The biaxial strain in the (0001) plane is sought at which Ga3AsN2 (P3m1) has an in-plane stress of −2.224 GPa, with a tolerance of 0.200 GPa. Calculations with PBEsol in VASP decide the question. Calculations are available only at the following settings: -1, -0.5, +0.5 and +1 %.

At +0.5 % the calculation yields 1.172 GPa.

It is known that more stretching needs more tensile stress. With the present value too high, the next run uses −1 % and gives −2.170 GPa. The tolerance is met, and no further runs are needed. The search took two runs.